## Selecting from crystals of two elements by shear modulus

Target: a shear modulus of 71.91 GPa, within 6.00 GPa. Candidates: 14 crystals of two elements. Method: PBEsol in SIESTA, one candidate per run.

The volume per atom of the candidates, from earlier calculations, is listed below.

```
candidate,volume per atom (Å³)
LaAs (P6_3/mmc),34.96
Na3Sb (P6_3/mmc),29.04
MgSe (zinc blende),26.72
HfO2 (P4_2/nmc),10.90
YTe (rock salt),28.26
LiMg (CsCl type),19.84
ZrC (rock salt),12.77
SiC (zinc blende),10.49
TiO2 (C2/m),11.88
K2Se (antifluorite),36.25
ZnIn2 (fluorite),23.05
HfO2 (fluorite),10.65
HgTe (P3_121),29.78
ScN (P6_3/mmc),13.22
```

This trend holds for crystals of two elements in earlier results: a larger volume per atom mostly means a lower shear modulus. It guides the next choice.

First, LaAs: the shear modulus is 11.97 GPa. Since the value is too low, we try ZnIn2. Its volume per atom of 23.05 Å³ is smaller. The result is 16.30 GPa. Below the target, the search moves to a smaller volume per atom and takes ScN (13.22 Å³). This gives 70.34 GPa. The result is close enough to 71.91 GPa, so this is the crystal looked for.